Finding the biaxial strain in the (100) plane at which ScAlGa2O6 (P1) reaches a target minimum direct gap

The task is to find the biaxial strain in the (100) plane at which ScAlGa2O6 (P1) has a minimum direct gap of 3.958 eV, to within 0.006 eV. Each run uses r2SCAN in the unnamed code. Runs can only be done at 0, +0.5, +1 and +1.5 %. Nothing in between is available.

We start at 0 % and obtain 4.000 eV.
With the first run at an extreme setting giving too high a value, there was only one way to go, and +1 % was run next, giving 3.919 eV.
A straight line through the two latest runs crosses the target at about +0.52 %. The run at +0.5 %, nearest to this, gives 3.960 eV.
This meets the tolerance, which ends the search after three runs.